# How the biaxial strain in the (0001) plane sets the volume per atom of In3AsP2 (P3m1)

We look for the biaxial strain in the (0001) plane that brings the volume per atom of In3AsP2 (P3m1) to 25.075 Å³, with a tolerance of 0.050 Å³. The calculations use LDA as implemented in the unnamed code. We can run calculations at -1.5, -0.75, 0, +0.75 and +1.5 %, and at no other settings.

The first run, at 0 %, gives 25.567 Å³. So far the value is too high. Since stretching a crystal usually gives it more volume, the next run moves to the side that this points to, with -0.75 %, and gives 25.303 Å³. From a linear estimate based on the last two runs, the target lies at about -1.40 %. Running at -1.5 %, the nearest available setting, yields 25.043 Å³. This meets the tolerance, and the search ends here, having taken three runs in total.